**A screen of crystals that contain tellurium by formation energy**

To find a crystal with a formation energy of −0.4728 eV/atom, within 0.0500 eV/atom, candidates from a set of 13 crystals that contain tellurium are calculated one by one. The calculations use rev-vdW-DF2 in VASP.

For every candidate, the mean atomic mass is already known. It is given in the following table.

```
candidate          mean atomic mass (u)
Ge2BiSbTe5 (P3m1)                123.78
BiSbTeSe2 (R3m)                  123.26
TiMoTe3S (P3m1)                   93.11
GeSnTeSe (R3m)                    99.48
MoTeO6 (Pmn2_1)                   39.94
PtMoTe4 (P-6m2)                  133.57
NbWTe2Se2 (P3m1)                 114.98
TiReMo2Te8 (Pmm2)                120.56
BaCdTeO (Cmcm)                    98.33
Bi2Te (P4/nmm)                   181.85
YGaGe2Te5 (R3m)                  104.65
W2Mo2Te6SeS (Cm)                 119.68
Pt2TeSeS2 (C2/m)                 110.14
```

Within crystals that contain tellurium, previous results show a link between the two properties: a higher mean atomic mass mostly means a higher formation energy. The next candidate is chosen with this in mind. First, TiReMo2Te8 is calculated. Its formation energy is −0.2691 eV/atom. That is above the target. The next candidate therefore has a lower mean atomic mass: YGaGe2Te5, at 104.65 u, which gives −0.4603 eV/atom. The target is met by YGaGe2Te5, with a result of −0.4603 eV/atom. This took two runs.